A target minimum direct gap among crystals of space group Fmm2

Which of 8 crystals of space group Fmm2 reaches a minimum direct gap of 1.7 eV, within 0.1 eV? To answer this, the minimum direct gap is computed with rev-vdW-DF2 in VASP for one candidate at a time. The following table lists the known mean atomic mass of each candidate.

```
candidate	mean atomic mass (u)
Sc2B3N5	19.2
GaN	41.9
Sr2Pb2SO3	83.7
Al2B3N5	15.6
Pb8SeS7	122.6
B8SbN7	19.1
B8AsN7	16.2
B8PN7	13.5
```

In earlier results for crystals of space group Fmm2, crystals whose mean atomic mass is higher mostly have a minimum direct gap that is smaller, which serves as a guide for the selection. Starting the search, Pb8SeS7 is calculated first and gives 1.0 eV. This is too low, so the next candidate should have a lower mean atomic mass. The choice is GaN, whose mean atomic mass is 41.9 u, and it gives 1.7 eV. The result matches the target of 1.7 eV within the tolerance, so the search stops with this crystal.